Worked example: the pressure at which Cl (Cmce) reaches a given minimum direct gap

Worked exercise: using r2SCAN in GPAW, determine the pressure for which the minimum direct gap of Cl (Cmce) equals 2.930 eV to within 0.009 eV. All geometries were taken from earlier relaxations with HSE06+D3. Runs are available at 0, 1.5, 3 and 6 GPa only, so the answer must be sought among these settings.

At 0 GPa the calculation gives 3.081 eV. The opening run, at an extreme setting, gave too high a value. That leaves settings on a single side. Next is 1.5 GPa, with a result of 2.976 eV.

The direction was correct but the distance too small, so 6 GPa comes next, giving 2.913 eV. The runs at 1.5 GPa and 6 GPa bracket the target. A run at 3 GPa, inside that interval, yields 2.959 eV. No available setting meets the tolerance. The target, 2.930 eV, falls between the results at the neighbouring settings 3 GPa and 6 GPa, and the nearer of them is 6 GPa, giving 2.913 eV. Interpolating linearly between the two, we would reach the target at roughly 4.9 GPa.

All of the calculations discussed so far are summarised below, in the order in which they were made.

| pressure (GPa) | minimum direct gap (eV) |
|---|---|
| 0 | 3.081 |
| 1.5 | 2.976 |
| 6 | 2.913 |
| 3 | 2.959 |